Using PET-OMAD-S in UPET, I searched for the biaxial strain in the (0001) plane at which the calculated density of Ba2Cu2SbP (P-6m2) equals 5.912 g/cm³ to within 0.010 g/cm³. Calculations can be carried out only at the following settings: 0, +1, +2 and +3 %.

I began at 0 % and obtained 6.033 g/cm³.

It is known that stretching a crystal usually lowers its density. As my value so far was too high, I moved to +2 %, where the calculation gave 5.909 g/cm³.

The result agrees with the target within the tolerance, and the search was complete after two runs.